## Search over pressure for a target minimum direct gap in SiO2 (P3_121)

We looked for the pressure at which SiO2 (P3_121) has a minimum direct gap of 6.45 eV, to within 0.02 eV, using LDA in Quantum ESPRESSO 7.5. Only the settings 0, 3, 6, 9 and 12 GPa were available for the runs.

The first run, at 0 GPa, gave 6.07 eV. After the first run at the end of the range gave too low a value, the only settings left were on one side of it. We ran 3 GPa next. The result was 6.22 eV. Following a straight line through the last two points, the target should be reached near 7.6 GPa. We used 9 GPa, the nearest available setting, and obtained 6.45 eV. The value was within the tolerance, so we stopped after three runs.